Among 12 crystals of three elements, we seek one whose minimum direct gap equals 1.83 eV within 0.10 eV. The minimum direct gap is computed with HSE06 in VASP, for a single candidate per run. All structures come from a preceding relaxation carried out with PBE+D3(BJ).

The following table gives the known mean atomic mass of the candidates.

\begin{tabular}{lrr}
\hline
candidate & structure & mean atomic mass (u) \\
\hline
Zn2IN & P3m1 & 67.9 \\
MoTeS & P6\_3mc & 85.2 \\
Al2InN3 & P-3m1 & 35.1 \\
Zn2AsI & R3m & 83.1 \\
VOF3 & Pnc2 & 24.8 \\
SiGeP2 & P3m1 & 40.7 \\
Sc2SeS2 & P-3m1 & 46.6 \\
MgSbSe3 & R-3 & 76.6 \\
NiPS3 & C2/m & 37.2 \\
BaSnF4 & P4/nmm & 55.3 \\
AlB6N7 & Fmm2 & 13.6 \\
W2SeS3 & Pmm2 & 90.5 \\
\hline
\end{tabular}

Among crystals of three elements, a higher mean atomic mass mostly goes with a smaller minimum direct gap, as earlier results show. We use this to choose which candidate to calculate.

Run 1: BaSnF4, which gives 4.59 eV.

Too high. The next candidate should have a higher mean atomic mass, so we take W2SeS3, whose mean atomic mass is 90.5 u. Result: 1.77 eV.

That meets the target of 1.83 eV, so the search stops with this crystal.